I wanted to find, among 9 crystals of space group Pnnm, one with a maximum zone-centre phonon frequency without LO shift of 609 cm⁻¹ give or take 10 cm⁻¹. Each candidate was calculated in turn with PET-MAD-S 1.6 in UPET.

The table below lists the volume per atom of every candidate, as known from earlier calculations.

\begin{tabular}{lr}
\hline
candidate & volume per atom (Å³) \\
\hline
VMoN2 & 9.4 \\
Bi2SO2 & 17.9 \\
RuTe2 & 23.1 \\
RuAs2 & 16.9 \\
OsSe2 & 18.6 \\
TiMoN2 & 9.9 \\
HfMoN2 & 11.0 \\
ZrMoN2 & 11.2 \\
OsP2 & 14.7 \\
\hline
\end{tabular}

Earlier results for crystals of space group Pnnm suggest that the maximum zone-centre phonon frequency without LO shift is mostly lower when the volume per atom is larger. That guided my choice.

1. For RuTe2, my first candidate, the maximum zone-centre phonon frequency without LO shift is 223 cm⁻¹.
2. That is too low. The next candidate has a smaller volume per atom. It is ZrMoN2, at 11.2 Å³, and it gives 582 cm⁻¹.
3. Fitting a straight line to the last two results, the target should be at a volume per atom of roughly 10.3 Å³. The closest remaining candidate is TiMoN2 (9.9 Å³), which gives 541 cm⁻¹.
4. That result for TiMoN2 goes against the trend, so the volume per atom alone doesn't decide it. I continued from this point. To bring the value up, VMoN2 is chosen for its smaller volume per atom (9.4 Å³). Result: 607 cm⁻¹.

So this is the crystal I was looking for.